## How biaxial strain in the (001) plane controls the in-plane stress of NbGa3 (I4/mmm)

For NbGa3 (I4/mmm), the in-plane stress depends on biaxial strain in the (001) plane. Which value gives 3.64 GPa, within 0.50 GPa? PBEsol calculations in GPAW decide. Each run must use one of the listed settings. These are -1.5, -0.75, +0.75 and +1.5 %.

Run one is at -1.5 %. It yields -5.68 GPa. We know that more stretching needs more tensile stress. The current value is too low. This points to -0.75 % as the next setting. The result is -2.71 GPa. By a straight line through the last two points, the target lies at about +0.85 %. The run at +0.75 %, the nearest setting, gives 2.49 GPa. That step went the right way, but not far enough. So +1.5 %, further on, comes next. It gives 4.76 GPa. So no available setting works. The neighbours +0.75 % and +1.5 % bracket 3.64 GPa, but both results fall outside the tolerance. +1.5 % is closest, with 4.76 GPa. A straight line through the two results meets the target at roughly +1.13 %.